Among 10 crystals that contain zirconium, one with a volume per atom of 7.8 Å³ (tolerance 0.6 Å³) is sought. Each candidate is calculated in turn at the LDA level in CP2K.

The following table lists the candidates with their mean atomic masses, which are known beforehand.

| candidate | structure | mean atomic mass (u) |
|---|---|---|
| ZrO2 | Pnma | 41.1 |
| ZrO2 | P4_2/nmc | 41.1 |
| ZrSi2Ge2C | Imm2 | 50.8 |
| Zr2TiMoTe8 | P2/m | 112.3 |
| ZrTiSe4 | P-3m1 | 75.8 |
| Zr2SiGeO8 | Imm2 | 34.3 |
| Zr3Al | Cu3Au type | 75.2 |
| ZrTiTe4 | P2/m | 108.2 |
| ZrB12 | Fm-3m | 17.0 |
| ZrSO | P4/nmm | 46.4 |

The selection uses a trend from earlier results for crystals that contain zirconium: where the mean atomic mass is higher, the volume per atom is mostly larger.

First run: ZrSi2Ge2C, with a volume per atom of 18.6 Å³. The result exceeds the target. The next candidate has a lower mean atomic mass: ZrB12 (17.0 u), which gives 7.5 Å³. This is the required crystal. The search is complete after two runs.